Using LDA in ABINIT 10.8.3, we look for the biaxial strain in the (110) plane at which the minimum direct gap of InBN2 (P-4m2) equals 0.922 eV to within 0.006 eV. Keep in mind that the geometries come from a PBEsol relaxation carried out beforehand. Keep in mind that calculations are available only at -1, -0.5, 0, +0.5 and +1 %, so the answer has to be one of these settings.

The calculation at 0 % comes out at 0.894 eV. The value is below the target. With only one point we cannot yet tell the direction, so we try -0.5 %, which gives 0.909 eV.

A linear estimate from the last two points puts the target near -0.93 %. We take the closest setting, -1 %, and obtain 0.924 eV. This meets the target of 0.922 eV within the tolerance, so no further runs are needed.